### Target lattice parameter a of Al2O3 (R-3c): determination of the share of Al replaced by Ga

At which share of Al replaced by Ga does the lattice parameter a of Al2O3 (R-3c) reach 4.94 Å, within 0.01 Å? Calculations with r2SCAN in VASP 6.6.1 answer this. The choice of setting is restricted to 0, 25, 50, 75 and 100 %.

The search begins at 100 %, giving 5.00 Å. With the first run at an extreme setting giving too high a value, the search can continue on one side only. It continues with 50 %, which gives 4.88 Å. By a straight line through the last two results, the target lies at about 75 %. Run at the nearest setting, 75 %: 4.94 Å. The target 4.94 Å is met within the tolerance, which ends the search after three runs.